This search uses PBE in VASP to find the strain along [0001] under uniaxial stress at which Zr2Rh2BiSb (R3m) reaches a volume per atom of 21.725 Å³ within 0.006 Å³. Keep in mind that the search is limited to the settings 0, +0.5, +1 and +1.5 %, because runs can only be carried out at these.

To start, we try +1.5 %, which gives 21.813 Å³. The result so far is too high. Since stretching a crystal usually gives it more volume, the next setting should lie on the side that corrects this, so we ran +0.5 %, which gave 21.726 Å³. This result meets the target within the tolerance, so we stopped the search at this point.